# Which biaxial strain in its plane brings the film height of NbWTe4 (single layer) to a set value

At which biaxial strain in its plane does NbWTe4 (single layer) have a film height of 4.18 Å, within 0.01 Å? To find out, we run CHGNet 0.3.0 calculations in the chgnet package at several settings. Calculations are available only at -1, 0, +1 and +2 %, so the answer has to be chosen from among these settings.

The search opens with a run at 0 %, which gives 4.13 Å.

This is too low, and with a single run it is not clear which way to go, so a second run is made at +1 %. It gives 4.08 Å.

On a straight line through the last two points, the target lies at about -1.0 %. The closest setting we can use is -1 %, and there the result is 4.18 Å.

This meets the target of 4.18 Å within the tolerance, which ends the search.